## Target work function: a search over films that contain germanium

The aim is to find, among 8 films that contain germanium, one with a work function of 4.82 eV (tolerance 0.01 eV). Each candidate is calculated in turn with PBEsol in the unnamed plane-wave code.

Each candidate's mean nearest-neighbour distance, from earlier calculations:

| candidate | crystal structure | film | mean nearest-neighbour distance (Å) |
|---|---|---|---|
| Pt4Si2GeSn(100) | – | 7 Å, Sn at the surface | 2.4277 |
| W2MoSi5Ge(010) | Cm | 4.5 Å | 2.5050 |
| PtIrSiGe(010) | Pmc2_1 | 6.1 Å | 2.3611 |
| V2Ru3Ge2(11-20) | R3m | 8.3 Å | 2.4351 |
| MnPdGe(10-10) | – | 10 Å, Pd at the surface | 2.5358 |
| NbNiGe2(101) | P4/nmm | 10.1 Å | 2.4764 |
| WGeSn(100) | C2/m | 4.3 Å | 2.7327 |
| Si2GeC(11-20) | R3m | 5.1 Å | 2.0596 |

Earlier results for films that contain germanium show that those with a larger mean nearest-neighbour distance mostly have a smaller work function, which guides the choice. First up is V2Ru3Ge2(11-20): 4.60 eV. Below the target, hence Si2GeC(11-20) next, whose mean nearest-neighbour distance of 2.0596 Å is smaller. Result: 4.82 eV. This lies close enough to the target of 4.82 eV, which makes this crystal the answer.